Search for the biaxial strain in the (0001) plane that yields a target mean nearest-neighbour distance in BeTe (wurtzite)

The biaxial strain in the (0001) plane required for the mean nearest-neighbour distance of BeTe (wurtzite) to reach 2.42 Å, within a tolerance of 0.01 Å, is located by a series of SevenNet-l3i5 runs in SevenNet. Calculations were restricted to -3.6, -2.4, -1.2 and 0 %.

The first run, at 0 %, gives 2.46 Å.
-2.4 % was tried next, because the value so far was too high and stretching a crystal usually moves its atoms apart. It gave 2.42 Å.
The result falls within the tolerance, and the search was terminated at this point.